At which share of N replaced by C does the lattice parameter a of Si2GeN4 (Pm) reach 7.758 Å, within 0.003 Å? We answer this with calculations using PBEsol in Quantum ESPRESSO 7.5. We can only run the calculations at the following settings: 0, 4.17, 6.25 and 12.5 %. Values in between are not available.

At 0 %, the first calculation gives 7.736 Å. Here is what we know so far: the first run used the end of the range, and its value is too low. The remaining settings all lie on one side of it. Trying 6.25 % next, we get 7.769 Å. Following a straight line through the last two runs, the target should be at about 4.2 %. So we try 4.17 %, the nearest available setting, and get 7.758 Å. Good, that lies within the tolerance of the target value. The search ends here.